It was to be found at which pressure the volume per atom of ZrTi6N7 (R-3m) comes to 10.000 Å³, within 0.030 Å³. For this, calculations were run with PBE in SIESTA 5.4.2. Calculations are restricted to the settings 0, 5, 10 and 20 GPa, and no others can be run.

First, a run at 20 GPa was made, giving 9.374 Å³.
The run so far gave a value that is too low, and pressure lowers the volume per atom. This points towards 5 GPa, which was run next and gave 9.818 Å³.
A straight line through the last two results gives about -1.1 GPa for the target. The nearest available setting is 0 GPa, which gave 9.993 Å³.
This agrees with the target of 10.000 Å³ within the tolerance. In total, three runs were made.